At which biaxial strain in the (0001) plane does the minimum direct gap of Al2AsP (R3m) reach 2.19 eV, within 0.01 eV? We answer this with calculations using PBE in CP2K. The runs are limited to -2.4, -1.2, 0, +1.2 and +2.4 %.

The first run is at +2.4 %. It gives 1.69 eV. The first run sits at one end of the available settings. Its value is too low. Settings on one side remain to be tried. Next comes +1.2 %, with a result of 1.94 eV. Draw a straight line through the last two results. It meets the target near 0.0 %. The closest setting we can use is 0 %, which gives 2.07 eV. The last two runs give a linear estimate of about −1.1 %. The nearest available setting is −1.2 %. There we get 2.19 eV. This value is close enough to the target. No further runs are needed.